Among 9 crystals that contain gallium, I searched for the one whose effective hole mass is 0.20 mₑ, with a tolerance of 0.05 mₑ. I calculated the effective hole mass for each candidate in turn using WC in GPAW.

The following table shows the band gap of the candidates, as known from earlier calculations.

| candidate | structure | band gap (eV) |
|---|---|---|
| LuGaO3 | cubic perovskite | 2.979 |
| Ga2TeSeS | Cc | 1.681 |
| AlGaB2As4 | P-42m | 0.606 |
| GaAlSb2 | R3m | 0.315 |
| Ga2O3 | R-3c | 2.444 |
| YGaO3 | R-3c | 3.789 |
| GaBN2 | R3m | 2.655 |
| LiGaSe2 | I-42d | 2.059 |
| ScGa2InO6 | P-3m1 | 1.957 |

Among crystals that contain gallium, a larger band gap mostly goes with a larger effective hole mass, according to earlier results. This helped me decide which candidate to try. I began the search with Ga2O3 and obtained 1.36 mₑ. To bring the result down, I went to AlGaB2As4, which has a smaller band gap (0.606 eV). Its result was 0.20 mₑ. This crystal matches the target of 0.20 mₑ within the tolerance, which ended my search.